The question is which of 10 crystals of space group P6_3/mmc has a mean nearest-neighbour distance of 1.95 Å, within 0.04 Å. The mean nearest-neighbour distance is calculated with PBE+D2 in Quantum ESPRESSO, one candidate at a time.

Each candidate has a known mean atomic mass. These values are listed here.

```
candidate	mean atomic mass (u)
YCuO2	46.1
AlCuO2	30.6
InCuO2	52.6
ZrSi	59.7
MoTe2	117.0
Ag	107.9
MoSe2	84.6
BP	20.9
MoS2	53.4
NaCl	29.2
```

For crystals of space group P6_3/mmc, earlier data link mean atomic mass and mean nearest-neighbour distance. A higher mean atomic mass mostly comes with a larger mean nearest-neighbour distance. The search follows this link.

The search starts with AlCuO2. The result is 1.88 Å. The value is too low. The next crystal, InCuO2, has a higher mean atomic mass of 52.6 u. The result is 1.92 Å. The value for InCuO2, 1.92 Å, is within the tolerance. The search is complete.